For Si2N2O (Cmc2_1), I searched for the biaxial strain in the (001) plane that sets its minimum direct gap to 5.576 eV, within 0.040 eV, using PBE in GPAW with local orbitals. The geometries were relaxed beforehand, using PBEsol. Only the following settings could be computed: -2.4, -1.2, 0, +1.2 and +2.4 %.

The first calculation, at 0 %, comes out at 5.182 eV. Too low, but a single run does not show which way the value moves. A second run at +1.2 % gives 4.986 eV. By a straight line through the last two points, the target should lie around −2.4 %. At −2.4 %, the nearest setting, the result is 5.548 eV. That result lies within the tolerance, so three runs were all it took.

I have gathered all of these runs in the table that follows, listed in the order I ran them.

| strain (%) | minimum direct gap (eV) |
|---|---|
| 0 | 5.182 |
| 1.2 | 4.986 |
| −2.4 | 5.548 |